For BaZrAl2O6 (P4/mmm), the pressure is sought at which the volume per atom comes to 10.725 Å³ (within 0.030 Å³). The runs use MACE-MPA-0 in MACE 0.3.16. The accessible settings are limited to 0, 2.5, 5 and 10 GPa.

First run: 0 GPa, giving 10.875 Å³.

So far the value is too high, and pressure lowers the volume per atom. Hence the next run uses 5 GPa. Result: 10.585 Å³.

By a straight line through the last two points, the target lies at about 2.6 GPa. 2.5 GPa is nearest and gives 10.725 Å³.

This matches the target of 10.725 Å³ within the tolerance, so the search ends after three runs.